Adjustment of pressure to obtain a prescribed minimum optical phonon frequency for SrF2 (fluorite)

The target is a minimum optical phonon frequency of 261.4 cm⁻¹ for SrF2 (fluorite), with an accepted deviation of 3.0 cm⁻¹. The required pressure is found from a series of PBE+D4 calculations in VASP. Runs are possible at the following settings only: 0, 2, 4, 6 and 8 GPa.

A first calculation at 4 GPa yields 235.6 cm⁻¹.

As the value falls short of the target and the direction of change is not yet known, a further run at 8 GPa is carried out. It yields 259.9 cm⁻¹. The search therefore ends, the target of 261.4 cm⁻¹ having been reached within the tolerance after two runs.